The Fermi velocity of 12 crystals that contain hydrogen is calculated one by one with PBEsol in CP2K until one comes to 3.50 ×10⁵ m/s within 0.20 ×10⁵ m/s.

For every candidate the mean atomic mass is available beforehand:

```
candidate  structure  mean atomic mass (u)
Cr2HF          P-4m2                 31.00
Zr2HC           R-3m                 48.87
NbH           I4/mmm                 46.96
VH2         fluorite                 17.65
Hg2H       CdI2 type                134.06
Ti2HC           R-3m                 27.19
ScH2        fluorite                 15.66
ZrH         P4_2/mmc                 46.12
LuH2        fluorite                 59.00
TaVH              Cm                 77.63
TiMoH           Amm2                 48.27
Hf2HC           R-3m                 92.50
```

Among crystals that contain hydrogen, a higher mean atomic mass has mostly gone with a higher Fermi velocity in earlier results. The choice of the next candidate relies on this, within crystals that contain hydrogen only.

First candidate: TiMoH, giving 4.11 ×10⁵ m/s.

Above target, so a lower mean atomic mass is needed. NbH, at 46.96 u, gives 5.03 ×10⁵ m/s.

Contrary to the rule of thumb, NbH moves the result away from the target, which shows that the mean atomic mass is not the only factor. The search continues. The next candidate, Ti2HC, has a lower mean atomic mass of 27.19 u and gives 3.35 ×10⁵ m/s.

The value lies within the tolerance, so this crystal is the answer to the search.